### Finding the biaxial strain in the (0001) plane that gives WMoSe4 (P-6m2) the wanted band gap

Target: a band gap of 0.48 eV for WMoSe4 (P-6m2), within 0.04 eV, to be reached by adjusting the biaxial strain in the (0001) plane. Runs use rev-vdW-DF2 in Quantum ESPRESSO. The crystal structures had been relaxed with PBE+D3(BJ) before these calculations. Possible settings: 0, +1.5, +3 and +4.5 % only.

Run one is at +1.5 % and gives 0.74 eV. Too high. With one point the direction is unknown, so the next run is at +3 %, giving 0.59 eV. A linear estimate from the last two runs points to about +4.1 %. The closest available setting, +4.5 %, gives 0.38 eV. No setting meets the target of 0.48 eV. The results of +3 % and +4.5 %, neighbouring settings, lie on either side of it, but neither is within the tolerance. Closest is +4.5 %, with 0.38 eV. A straight line between the two results reaches 0.48 eV at about +3.8 %.